Search among crystals that contain tungsten for a target maximum zone-centre phonon frequency without LO shift

The question is which of 8 crystals that contain tungsten has a maximum zone-centre phonon frequency without LO shift of 716 cm⁻¹, within 20 cm⁻¹. The maximum zone-centre phonon frequency without LO shift is calculated with PET-OMAD-S in UPET 0.3.1, one candidate at a time. The candidates and their known mean atomic masses are as follows.

| candidate | mean atomic mass (u) |
|---|---|
| Ta2WSi3C6 (P3m1) | 59 |
| WMoO6 (P4mm) | 47 |
| Zr2WMoN4 (Cm) | 65 |
| HfRuWC (P-6m2) | 119 |
| TaWMoN3 (P-6m2) | 84 |
| TiWO5 (I4mm) | 45 |
| HfWO5 (I4mm) | 63 |
| WSnO4 (Cmmm) | 61 |

Among crystals that contain tungsten, a higher mean atomic mass mostly goes with a lower maximum zone-centre phonon frequency without LO shift. Earlier results show this. The search uses it as a guide.

First, TaWMoN3 is tried. Its maximum zone-centre phonon frequency without LO shift is 548 cm⁻¹.

Too low. The next pick is HfWO5, whose mean atomic mass is lower, at 63 u. It gives 1019 cm⁻¹.

Since the value is too high, Zr2WMoN4 follows. Its mean atomic mass of 65 u is higher. The calculation gives 572 cm⁻¹.

Outcome: no crystal found. Range expected for the mean atomic mass: 63 u to 65 u. This range follows from the results so far and the search rule. No untried candidate lies within it. Closest result: 572 cm⁻¹, obtained for Zr2WMoN4. Runs made in total: three runs.